This search asks which biaxial strain in the (0001) plane gives InAg4 (P-6m2) a volume per atom of 18.56 Å³, within 0.05 Å³. The calculations are done with PBEsol in the unnamed plane-wave code. Runs can be done at 0, +1.2, +2.4 and +3.6 %, but not at any setting in between or beyond.

The search begins at 0 %, with a result of 17.91 Å³.

Physics helps here: stretching a crystal usually gives it more volume. As the current value is too low, we move to +2.4 %. The result is 18.41 Å³.

From a straight line through the two latest results, the target should be reached at about +3.1 %. Running at +3.6 %, the nearest option, gives 18.65 Å³.

We stop here without a hit. The results for +2.4 % and +3.6 % bracket 18.56 Å³, and no setting lies between these two. Neither is within the tolerance. The closer one is +3.6 %, giving 18.65 Å³, and a straight-line estimate puts the target at about +3.1 %.